To locate the biaxial strain in the (0001) plane at which AlGaO3 (R3c) attains a maximum zone-centre phonon frequency without LO shift of 669 cm⁻¹ within 3 cm⁻¹, we performed LDA calculations in VASP at several settings. Runs are available at 0, +1.2, +2.4 and +3.6 % and at no other setting.

We begin at 0 %, where the calculation yields 722 cm⁻¹. The extreme setting used in the first run produced a value that was too high, which leaves only one side of the range open. The run with +2.4 % follows and gives 688 cm⁻¹. A straight line through the last two runs reaches the target at about +3.7 %. The nearest available setting is +3.6 %, and there the calculation gives 671 cm⁻¹. Since this falls inside the tolerance, the search ends, after three runs in total.